Which of 11 crystals of space group P6/mmm has a volume per atom of 18.05 Å³, within 0.70 Å³? Each candidate is calculated in turn. The calculations use PBE in the unnamed code. For all candidates, the mean atomic mass is known in advance. The values follow.

| candidate | mean atomic mass (u) |
|---|---|
| Bi6Te | 197.4 |
| Al3Cl | 29.1 |
| TaRuGe3 | 100.0 |
| La5PdBr2 | 120.1 |
| Mg2H3 | 10.3 |
| AlIn3Sb2 | 102.5 |
| SiGe2N | 46.8 |
| GeSb2 | 105.4 |
| BiC2 | 77.7 |
| ZnCd3Te2 | 109.6 |
| Ta2SiI2 | 128.8 |

Earlier results cover crystals of space group P6/mmm. In them, a larger volume per atom usually accompanies a higher mean atomic mass. That trend guides which candidate comes next. The search starts with Bi6Te. The result is 34.27 Å³. The result is too high. Next comes BiC2, with a lower mean atomic mass of 77.7 u. Its value is 19.90 Å³. The last two results suggest, on a straight line, a mean atomic mass of about 62.3 u. The nearest candidate still open is SiGe2N (46.8 u). Its result is 17.68 Å³. This crystal is the one sought. The search ends.